The task is to locate the biaxial strain in the (001) plane at which Na2Se (antifluorite) reaches a minimum direct gap of 1.976 eV, with a tolerance of 0.009 eV. Calculations were done with PBE+D3(BJ) in CP2K. Runs are available only at 0, +1, +2 and +3 %.

Run 1 was made at 0 % and gave 2.037 eV. Run one was made at the end of the range and returned too high a value. That leaves settings on one side only. +2 % comes next and gives 1.917 eV.

The next setting comes from a straight line through the last two runs, which hits the target at roughly +1.0 %. Nearest available is +1 %, with 1.977 eV. Since this is within tolerance, the search ends after three runs.